**Setting the biaxial strain in the (001) plane for a given volume per atom of NiPtSi2 (Pmn2_1)**

Sought is the biaxial strain in the (001) plane at which NiPtSi2 (Pmn2_1) has a volume per atom of 13.73 Å³ (within 0.01 Å³). Calculations with PET-OMat-S in UPET are used for this. No settings other than -2.4, -1.6, -0.8 and 0 % are accessible for the runs.

First, 0 % is tried. This gives 13.83 Å³. Because stretching a crystal usually gives it more volume, a value that is too high indicates on which side the next setting should lie. The setting −0.8 % was taken and yielded 13.72 Å³. This result is accepted, as it falls within the tolerance of the target. The search required two runs. An exact 13.73 Å³ would be expected at about −0.727 %, as interpolated between the runs.